Using Quantum ESPRESSO 7.5 with AM05, we calculate the band gap of 13 crystals of three elements one by one until one comes to 3.3 eV, within 0.1 eV. The crystal structures had been relaxed with PBEsol before these calculations.

We start from the mean atomic mass of each candidate, already available and shown below.

| candidate | mean atomic mass (u) |
|---|---|
| TaNbO5 (I4mm) | 51 |
| NbPO5 (P4/nmm) | 29 |
| SrNbO3 (Cmcm) | 46 |
| TaNbN2 (P-3m1) | 75 |
| BaPbO3 (Imma) | 79 |
| In5Au2Sb7 (R3m) | 130 |
| AlGa5As6 (Cm) | 69 |
| Fe4TeSe3 (Pmm2) | 73 |
| Y5AlN6 (P-6m2) | 46 |
| HfSnO4 (Cmmm) | 60 |
| La2WO6 (I-42m) | 62 |
| BaPbO3 (cubic perovskite) | 79 |
| W2Si3Ge (Amm2) | 87 |

Candidates are chosen using a trend seen in earlier results for crystals of three elements. Those with a higher mean atomic mass mostly show a smaller band gap.

The first result, for BaPbO3 (Imma), is 0.3 eV. To raise the value, the next candidate has a lower mean atomic mass. This is NbPO5 at 29 u, giving 3.3 eV. This is within the tolerance, so this crystal is the one sought.